At which strain along [001] under uniaxial stress does the uniaxial stress of CaTiO3 (Pnma) equal 1.2 GPa, within 0.2 GPa? Calculations with PBEsol in Quantum ESPRESSO 7.5 settle it. Settings are fixed in advance. They are -1, -0.5, +0.5 and +1 %, and runs are possible at these only.

First run: at -0.5 %, the value is -1.2 GPa.

The value so far is too low. It is known that more stretching needs more tensile stress. The next setting is therefore +1 %. It gives 2.4 GPa.

A linear estimate from the last two runs points to about +0.50 %. The closest setting that can be used is +0.5 %. The result there is 1.2 GPa.

That is close enough to 1.2 GPa. No further runs are needed.

All runs are collected below. The order is the order of calculation.

| strain (%) | uniaxial stress (GPa) |
|---|---|
| -0.5 | -1.2 |
| 1 | 2.4 |
| 0.5 | 1.2 |